## Screening crystals of two elements for a crystal with a given Young's modulus

To find a crystal among 10 crystals of two elements whose Young's modulus is 122.8 GPa, within 10.0 GPa, we run r2SCAN+SOC calculations in the unnamed code for one candidate at a time. We begin from the mean nearest-neighbour distance of each candidate, known from earlier calculations and shown in the table below.

```
candidate	structure	mean nearest-neighbour distance (Å)
Li7Sn2	Cmmm	2.73
TcO3	ReO3 type	1.87
CdTe	wurtzite	2.84
SnTe	rock salt	3.18
TiRu	CsCl type	2.66
NbC	rock salt	2.24
CdS	wurtzite	2.54
LaPd3	Cu3Au type	2.97
InSb	rock salt	3.05
AlRu	CsCl type	2.58
```

In earlier results for crystals of two elements, the mean nearest-neighbour distance and the Young's modulus mostly move in opposite directions, those with a larger mean nearest-neighbour distance having a lower Young's modulus. We follow this trend in choosing.

1. For TiRu, the first candidate, the result is 298.7 GPa.
2. Since the result is too high, we move to InSb, whose mean nearest-neighbour distance of 3.05 Å is larger. Its result is 57.2 GPa.
3. The last two results, taken along a straight line, point to a mean nearest-neighbour distance of about 2.94 Å. Among those left, LaPd3 with 2.97 Å is nearest, and it gives 127.0 GPa.

This is the crystal that was sought, so the search ends here.